Task: among 10 crystals of three elements, find one with a band gap of 3.50 eV, within 0.20 eV. The band gap is calculated one candidate at a time with LDA in GPAW 26.7.0. Before these calculations, all structures had been relaxed with PBE. Candidates with their known mean atomic mass:

| candidate | structure | mean atomic mass (u) |
|---|---|---|
| HfTi2O6 | C222 | 41 |
| PbCO4 | I4_1md | 47 |
| WMoN2 | Pmm2 | 77 |
| Ba3HfF10 | Pmmm | 56 |
| Al2CuRu | Cmme | 55 |
| ZnWO3 | R-3c | 59 |
| KAlF4 | I-4m2 | 24 |
| HfSiO4 | C2 | 45 |
| TiSi2O6 | C2 | 22 |
| LaScO3 | P3m1 | 46 |

Earlier results for crystals of three elements show that a higher mean atomic mass mostly goes with a smaller band gap. This guides the choice. Starting with Al2CuRu gives 0.00 eV. To bring the value up, the next candidate has a lower mean atomic mass: KAlF4 (24 u). It returns 6.08 eV. Joining the last two results by a straight line points to a mean atomic mass of roughly 37 u. HfTi2O6 lies nearest with 41 u and yields 3.63 eV. Done in three runs: this crystal is the one that was looked for.